For Ga2C3N6 (R-3c), where does the formation energy hit -0.042 eV/atom, to within 0.003 eV/atom, as we vary the share of Ga replaced by In? We find out with PBEsol in the unnamed plane-wave code. Now, runs can be done at 0, 25, 50, 75 and 100 %, but not at any other setting.

We start at 25 %, which gives -0.017 eV/atom. That is too high, and from a single run we can't tell which way to move, so the second run goes at 50 %. It gives -0.003 eV/atom. That step went the wrong way, so the next run is at 0 % on the other side, giving -0.042 eV/atom. So we have hit the target of -0.042 eV/atom within the tolerance, and it took three runs in total.